A search among crystals that contain lanthanum for a chosen volume per atom

The task is to identify, from 16 crystals that contain lanthanum, a crystal whose volume per atom equals 20.796 Å³ within 0.400 Å³. I proceed candidate by candidate, calculating the volume per atom with SevenNet-l3i5 in SevenNet 0.13.0.

I list here the mean atomic mass of the candidates, a quantity already available for all of them.

| candidate | mean atomic mass (u) |
|---|---|
| La3Al2GaO9 (P-3m1) | 46 |
| La2CoCuO6 (R-3) | 50 |
| LaTaO4 (Cmmm) | 64 |
| La3Al2RuO9 (P4/mmm) | 48 |
| La2HSe2F (P-6m2) | 76 |
| LaGaO3 (R-3c) | 51 |
| La3AlGa2O9 (P-3m1) | 48 |
| La2TiZnO6 (R-3) | 49 |
| LaHfNO2 (Pmma) | 73 |
| LaAl3 (P6_3/mmc) | 55 |
| SrLaCuBO5 (P4bm) | 42 |
| LaScSi2O7 (C2) | 32 |
| NaLaSn2O6 (P4/mmm) | 50 |
| La2ScIn9 (P-3m1) | 113 |
| LaTi2BiO6 (R32) | 54 |
| LaCo5 (P6/mmm) | 72 |

In earlier results for crystals that contain lanthanum, the mean atomic mass and the volume per atom have mostly risen together, a higher mean atomic mass going with a larger volume per atom. I follow this trend in picking the next candidate. A first calculation, for La2ScIn9, gives 26.182 Å³. Too high. The next choice is therefore La2HSe2F, with a lower mean atomic mass of 76 u. Its result is 20.643 Å³. I stop here, since this crystal meets the target of 20.796 Å³.